Dependence of the maximum zone-centre phonon frequency without LO shift of SiC (P6_3mc) on the biaxial strain in the (0001) plane

This section determines the biaxial strain in the (0001) plane that brings the maximum zone-centre phonon frequency without LO shift of SiC (P6_3mc) to 801 cm⁻¹, to within 8 cm⁻¹, using non-SCC DFTB as implemented in DFTB+. Calculations are available only at the settings -2.4, -1.2, 0, +1.2 and +2.4 %.

Starting at -1.2 %, the calculation produces 853 cm⁻¹.

This is too high. A single run does not show which way the setting should move, so a second run is made at 0 %. It gives 800 cm⁻¹. This is close enough to the target of 801 cm⁻¹, and the search stops.